## Which of the crystals of space group P3m1 reaches the target elastic constant C11

Among 10 crystals of space group P3m1, we look for an elastic constant C11 of 330.4 GPa, within 10.0 GPa, and run PET-OMat-S in UPET on one candidate at a time.

Each candidate already has a calculated volume per atom, shown in the table.

| candidate | volume per atom (Å³) |
|---|---|
| TiAl2W3C2 | 13.494 |
| Cd2TeSe | 33.062 |
| Co5Ag6Ir | 14.717 |
| Co8NiRu | 11.219 |
| Al4AsP3 | 21.511 |
| Al5GaAs3N3 | 16.311 |
| AlInB2N4 | 9.422 |
| CoCuSe2 | 20.094 |
| AgGaS2 | 19.454 |
| Mg6TeSeS4 | 25.397 |

The choice follows a trend in earlier results for crystals of space group P3m1: a larger volume per atom usually comes with a lower elastic constant C11.

The first candidate is TiAl2W3C2, and its elastic constant C11 comes out as 299.3 GPa. Since the value lies below the target, we choose a smaller volume per atom and calculate Co8NiRu (11.219 Å³), which gives 325.3 GPa. This crystal meets 330.4 GPa, and the search concludes.